The question here is at which pressure the volume per atom of Hf3TiO8 (Pmmm) reaches 10.23 Å³, within 0.01 Å³, and we answer it with PBEsol calculations in Quantum ESPRESSO. Now, runs can be done at 0, 1.5, 3 and 4.5 GPa, but not at any other setting.

First we try 0 GPa. That gives 10.29 Å³. What we have so far is too high. Physics helps here: pressure lowers the volume per atom. Following that, the next setting is 1.5 GPa, and it gives 10.23 Å³. That is close enough, and with two runs made the search is finished.